### Search for the pressure at which Mg3BiAs2P (P-6m2) reaches a given change in volume per atom

For Mg3BiAs2P (P-6m2), the pressure is varied until the change in volume per atom comes to −2.165 % within 0.100 %. Runs use VASP 6.6.1 with PBEsol. Only the settings 0.5, 1, 1.5 and 2 GPa are available for runs.

The search starts at 2 GPa with a result of −4.066 %. The first run used an end of the available range and gave a value below the target. Only settings on one side remain, so 1.5 GPa is run next. It gives −3.136 %. From a straight line through the last two results, the target lies near 0.98 GPa. At 1 GPa, the closest available setting, the result is −2.160 %. The tolerance is met, which completes the search after three runs.